We search for the biaxial strain in the (001) plane at which the minimum optical phonon frequency of VIr (P4/mmm) reaches 173.8 cm⁻¹ within 0.7 cm⁻¹, computing each run with PBEsol in GPAW. The setup permits runs at -0.75, 0, +0.75 and +1.5 %. No intermediate or further settings enter the calculation.

We start at +1.5 % and obtain 167.3 cm⁻¹.

The first run uses the outermost setting and returns a value that is too low, so every remaining candidate lies on one side of it. The next run uses +0.75 % and gives 173.6 cm⁻¹. This lies within the tolerance, and the search ends after two runs.